# Screening crystals that contain indium for minimum direct gap

The aim is a crystal among 11 crystals that contain indium whose minimum direct gap is 2.5 eV, within 0.1 eV. The minimum direct gap is obtained with evGW0@r2SCAN in VASP for one candidate after another. All calculations use crystal structures relaxed previously with r2SCAN.

The mean atomic mass is already known for each candidate:

| candidate | structure | mean atomic mass (u) |
|---|---|---|
| MgIn2Se4 | I-42m | 81.40 |
| AlGaIn2Te4 | I-42m | 104.59 |
| LiInS2 | I-42d | 46.47 |
| GaIn2AsP2 | Cm | 72.71 |
| YSc2InN4 | C2/m | 43.71 |
| Sc2In2As3F3 | C2 | 60.13 |
| ZrInAu | half-Heusler | 134.34 |
| In2O3 | C2/m | 55.53 |
| LiInO2 | I4_1/amd | 38.44 |
| InCuSi2O6 | R3 | 33.05 |
| GaIn6As7 | R3 | 91.65 |

The choice among crystals that contain indium is guided by earlier results. Within crystals that contain indium, a higher mean atomic mass mostly comes with a smaller minimum direct gap.

The search starts with GaIn6As7, which gives 0.4 eV.

The target lies above this value, so LiInO2, at a lower mean atomic mass of 38.44 u, is calculated next: 4.3 eV.

The last two results, joined by a straight line, point to a mean atomic mass of about 63.00 u. Sc2In2As3F3, at 60.13 u, is the closest left and gives 1.1 eV.

A linear estimate from the last two results gives a mean atomic mass of about 50.64 u. Of the remaining candidates, LiInS2 (46.47 u) is closest. It yields 4.0 eV.

By a straight line through the two latest results, the target lies near a mean atomic mass of 53.54 u. The nearest remaining candidate is In2O3, with 55.53 u, which gives 2.5 eV.

The search ends with this crystal, which meets the target of 2.5 eV after five runs.